The search covers 13 point defects in crystals that contain sodium, looking for a substitution energy of −3.629 eV with a tolerance of 0.200 eV. Each candidate is calculated separately with MACE-MPA-0 in MACE 0.3.16. The table below lists the change in volume per atom of every candidate, taken from earlier calculations.

| candidate | crystal structure | defect | change in volume (%) |
|---|---|---|---|
| RbNaH2O2 | Pm | Ba-doped, cell of 36 atoms | 0.69 |
| NaBi | P4/mmm | Zr-doped, cell of 32 atoms | −0.61 |
| Na2Nb4O11 | C2/m | Cu-doped, cell of 34 atoms | −0.23 |
| Na4Au2SeC | Amm2 | Te-doped, cell of 32 atoms | 6.19 |
| Na2BiSbO6 | R3 | Cd-doped, cell of 40 atoms | −0.28 |
| NaLiAsPN4 | I-4 | S-doped, cell of 32 atoms | 4.20 |
| NaBeAs | P6_3/mmc | Fe-doped, cell of 24 atoms | 2.10 |
| NaCdP | P6_3mc | Li-doped, cell of 24 atoms | −0.82 |
| Na3SbSeS3 | R3m | Mo-doped, cell of 32 atoms | −1.50 |
| Ba3NaN | P6_3/mmc | O-doped, cell of 30 atoms | −1.89 |
| NaSnP | Cmc2_1 | Si-doped, +1% biaxial strain in the (10-10) plane, cell of 24 atoms | 0.75 |
| NaCrSe2 | R-3m | V-doped, cell of 28 atoms | 0.12 |
| NaLaZr2O6 | Imm2 | Br-doped, cell of 30 atoms | 3.05 |

Within point defects in crystals that contain sodium, those with a larger change in volume per atom have mostly shown a higher substitution energy in earlier results, and the selection follows this rule.

The search opens with Fe-doped NaBeAs, at 1.651 eV.

With the result above the target, the search moves to a smaller change in volume per atom and takes O-doped Ba3NaN (−1.89 %), which gives −3.643 eV.

This is the crystal that matches −3.629 eV, found after two runs.